The aim is a volume per atom of 13.672 Å³ for GeSiC2 (P-6m2), with a tolerance of 0.030 Å³. The required strain along [1-100] under uniaxial stress is located by a series of PET-OMat-S+D3(BJ) calculations in UPET 0.3.1. The settings considered here are restricted to -3, -2, -1 and 0 %.

The search is begun at 0 %, where 14.226 Å³ is found. It is known that stretching a crystal usually gives it more volume. With the current value too high, the calculation was therefore repeated at -1 %, which yielded 14.112 Å³.

The previous step fell short in the right direction. The next run is therefore made at -2 %, giving 13.847 Å³. A linear estimate from the last two runs places the target near -2.7 %. The closest setting available is -3 %, and it yields 13.663 Å³. The result is therefore sufficiently close to the target of 13.672 Å³, and no further runs were needed.